## Setting the density of CaO (rock salt) by varying the pressure

The density of CaO (rock salt) depends on the pressure. Runs with LDA in the unnamed plane-wave code are used to find where it comes to 3.86 g/cm³, within 0.01 g/cm³. Runs can only be done at 0, 4, 8 and 12 GPa. Nothing in between is available.

Starting at 0 GPa, the calculation returns 3.57 g/cm³. So far the result is too low. It is known that pressure raises the density. This points to 8 GPa as the next setting, and it gives 3.77 g/cm³. A straight line through the last two runs reaches the target at about 11.6 GPa. The nearest available setting is 12 GPa, which gives 3.86 g/cm³. This meets the tolerance, which ends the search after three runs.